Matching a required formation energy within a set of crystals of four elements

This search looked for a crystal among 9 crystals of four elements whose formation energy was -3.20 eV/atom to within 0.09 eV/atom. Each candidate was calculated separately with PBE in GPAW.

For each candidate, the mean atomic mass was known beforehand:

```
candidate   structure  mean atomic mass (u)
Cs2LiSbI6        Amm2                   116
CsRbZrCl6       F-43m                    58
HfTa4WC6         P3m1                    97
Mn3CoNiPd        P4mm                    65
KAlAgF5          Pmmm                    34
YScSi2O7         C2/m                    27
KLaBr2Cl2         R3m                    68
MgCu2SnSe4       C2/m                    73
ZrHfAs2P2          Pm                    80
```

The choice was guided by earlier results for crystals of four elements: in most of them, a higher mean atomic mass came with a higher formation energy.

For the first candidate, MgCu2SnSe4, the calculated formation energy was -0.41 eV/atom. To bring the value down toward the target, YScSi2O7 was taken next for its lower mean atomic mass of 27 u. The result was -3.15 eV/atom. With a result within the tolerance around the target of -3.20 eV/atom, this crystal was taken as the match after two runs.